For Zr3Hf3TiN7 (I4mm), we look for the biaxial strain in the (100) plane at which the volume per atom comes to 11.444 Å³, allowing 0.030 Å³ either way. We use PBE in VASP 6.6.1 for each calculation. Only the settings -3.6, -2.4, -1.2 and 0 % can be used for the runs, so we have to pick from this list.

At 0 %, the first calculation gives 11.626 Å³. Our result is too high, so we need to move the setting. We know that stretching a crystal usually gives it more volume. That points us to -1.2 %, which gives 11.439 Å³. This falls within the tolerance, so the search is finished. For exactly 11.444 Å³, interpolation between the runs gives a setting of about -1.17 %.